This memo tracks a search: for Cu (fcc), what pressure brings the change in volume per atom to −8.9 % within 0.3 %? Each run uses EAM in LAMMPS 22 Jul 2025. For this study, runs are limited to 4, 8, 12 and 16 GPa, with nothing in between.

We start at 4 GPa and get −2.7 %. Too high at the very first setting, which was already at the edge of the range. So the search can only continue on one side, and 8 GPa is the next stop. It returns −5.1 %.

A linear estimate from the last two points puts the target near 14.3 GPa, so we run the closest setting, 16 GPa, and get −9.0 %. Good enough: it is inside the tolerance band around −8.9 %, so no further runs are needed.